Which of 10 crystals that contain aluminium has an elastic constant C11 of 300.12 GPa, within 9.00 GPa? The elastic constant C11 is calculated for one candidate at a time with MACE-MPA-0 in MACE.

The table below lists the volume per atom of each candidate, taken from earlier calculations.

| candidate | volume per atom (Å³) |
|---|---|
| AlCoNiCu (P4mm) | 11.803 |
| AlInNi2 (P4/mmm) | 13.905 |
| YTiAl2O6 (R3) | 10.430 |
| Al2In3As3P2 (R3m) | 25.786 |
| Al4Sb2AsP (I-4) | 25.398 |
| AlBiO3 (cubic perovskite) | 11.032 |
| NbCrAlC (P6_3mc) | 12.991 |
| Hf4AlN3 (P6_3/mmc) | 13.640 |
| ZrAlCu2 (Heusler) | 15.214 |
| Al4Sb3P (P-43m) | 27.184 |

In earlier results for crystals that contain aluminium, the elastic constant C11 mostly falls as the volume per atom rises, so that a larger volume per atom goes with a lower elastic constant C11. The candidates are chosen accordingly. The first crystal to be calculated is ZrAlCu2, and the result is 185.50 GPa. The last result falls short of the target, so YTiAl2O6 is calculated next, with a smaller volume per atom of 10.430 Å³. It gives 325.55 GPa. The last two results, joined by a straight line, meet the target at a volume per atom of about 11.299 Å³. Of the remaining crystals, AlBiO3 (11.032 Å³) is closest. It gives 298.13 GPa. This value matches 300.12 GPa within the tolerance, so this crystal is the one that was looked for.